Which of 13 crystals that contain nitrogen has a density of 10.9 g/cm³, within 0.3 g/cm³? To answer this, we calculated the density of the candidates one at a time, with MACE-MPA-0 in MACE. For each candidate we already had the mean atomic mass, as shown in the following table.

```
candidate            mean atomic mass (u)
Ga3As2N (P3m1)                         62
Ti2BrN (P-6m2)                         47
Ta2Nb3N5 (Cm)                          71
Sc8AlInN10 (P-1)                       32
Sc2Al3B3N8 (Pm)                        20
Nb2W2C3N (Fmm2)                        75
TaNb2N3 (Cmmm)                         68
Ga3AlN4 (Pm)                           37
Ga4P3N (Amm2)                          48
Ti2NbVN4 (R3m)                         37
Y2Sc3N5 (Immm)                         38
Mn2N (P-31m)                           41
Y2Sc2Ga2InN7 (Imm2)                    44
```

Among crystals that contain nitrogen, a higher mean atomic mass has generally gone together with a higher density in earlier results, so the search was steered accordingly.

For Y2Sc2Ga2InN7, the first candidate, the density turned out to be 6.0 g/cm³.

This is too low, so we turned next to a crystal with a higher mean atomic mass, namely Nb2W2C3N, whose mean atomic mass is 75 u. It gave 11.6 g/cm³.

The last two results, joined by a straight line, suggest a mean atomic mass of about 71 u. The nearest remaining candidate is Ta2Nb3N5 (71 u), for which we found 10.8 g/cm³.

This is the crystal that was sought, so the search ended here after three runs.